# Screening crystals of space group Fmm2 by formation energy

The aim is to find, among 11 crystals of space group Fmm2, one whose formation energy is −1.00 eV/atom within 0.04 eV/atom. Candidates are done one at a time, with PBE in Quantum ESPRESSO.

The candidates and their volumes per atom from earlier calculations are listed in the table.

```
candidate,volume per atom (Å³)
Cs2Au2I3Cl3,39.210
K2Na2Pb2PN3,23.992
ZnCd3Se2S2,26.243
Rb2Sr8Si3S5,32.000
K2Na2Pb2P3N,29.523
W5Si7Ge3,14.173
Cd3Br3ClF2,30.531
TaWMo,16.619
CoPd3B2,11.239
Al3GaAs2P2,22.195
Al3InAs2P2,23.416
```

Earlier results for crystals of space group Fmm2 show that a larger volume per atom mostly goes with a lower formation energy. This guides the choice among the candidates.

K2Na2Pb2PN3 goes first and gives 0.41 eV/atom.

That is too high. The next candidate has a larger volume per atom. It is Cs2Au2I3Cl3, at 39.210 Å³, and it gives −0.98 eV/atom.

This is the crystal that was sought. The search ends.